# Screening crystals of space group Fm-3m by maximum zone-centre phonon frequency without LO shift

Calculations with HSE06 in the unnamed code are run on 10 crystals of space group Fm-3m, one after the other, until one has a maximum zone-centre phonon frequency without LO shift of 188 cm⁻¹ within 20 cm⁻¹. The table below lists the mean nearest-neighbour distance of each candidate from earlier calculations.

<table>
<tr><th>candidate</th><th>mean nearest-neighbour distance (Å)</th></tr>
<tr><td>TaNb3</td><td>2.85</td></tr>
<tr><td>Ba2ScTaO6</td><td>2.19</td></tr>
<tr><td>Pt7Sn</td><td>2.81</td></tr>
<tr><td>HfVF6</td><td>2.01</td></tr>
<tr><td>Ba2TaInO6</td><td>2.19</td></tr>
<tr><td>V3W</td><td>2.61</td></tr>
<tr><td>Rh7Sn</td><td>2.72</td></tr>
<tr><td>Ba2TaAlO6</td><td>2.15</td></tr>
<tr><td>WMo3</td><td>2.72</td></tr>
<tr><td>Ba2TaGaO6</td><td>2.17</td></tr>
</table>

For crystals of space group Fm-3m, a larger mean nearest-neighbour distance mostly goes with a lower maximum zone-centre phonon frequency without LO shift. The choice of candidate follows this.

1. The search begins with Ba2TaGaO6. The calculated maximum zone-centre phonon frequency without LO shift is 807 cm⁻¹.
2. The value is above the target, so we pick a larger mean nearest-neighbour distance. TaNb3 has 2.85 Å and gives 206 cm⁻¹.

This meets the target of 188 cm⁻¹. The search ends here.